For BN (P-6m2), the aim was to find the pressure at which the band gap came to 4.27 eV, to within 0.01 eV. This was done by calculations with rev-vdW-DF2, using Quantum ESPRESSO. Calculations could be performed at 0, 1.5, 3 and 6 GPa, and at these settings alone.

The first run, at 0 GPa, gave 4.29 eV. The first run used the extreme setting at one end of the available range, and its value was already too high. Only settings on one side of it could therefore bring the value down, and the next run used 1.5 GPa, which gave 4.27 eV. Since the value was within the tolerance, the search concluded, having required two runs in all.